I looked for a crystal among 14 crystals that contain ruthenium with a formation energy of −2.11 eV/atom, give or take 0.10 eV/atom. Each candidate was calculated in turn with PBEsol in GPAW 26.7.0. Known mean atomic mass of the candidates:

```
candidate,mean atomic mass (u)
ZrRuB (P-62m),68
ScTiRuBiO6 (R3),50
AlRu2Mo (Heusler),81
Ta4CoRuMo2 (R-3m),134
RuGe (zinc blende),87
Ba2RuPbO6 (P4/mmm),68
TiRuPb2O6 (P4/mmm),66
CoRu3 (Pmm2),91
HgRu4Pb (P-6m2),135
CoRu5 (P-6m2),94
Ba2SrRuO6 (R-3),56
FeRuBi2O6 (R-3m),67
CoRu2 (fluorite),87
Ce2FeRuSi2 (P-4m2),82
```

The choice follows a trend seen earlier among crystals that contain ruthenium, where a higher mean atomic mass mostly goes with a higher formation energy. For RuGe, the first one I calculated, the formation energy is 0.60 eV/atom. Too high. I moved to ScTiRuBiO6, whose mean atomic mass is lower at 50 u, and got −2.12 eV/atom. That is close enough to −2.11 eV/atom, so the search ends with this crystal.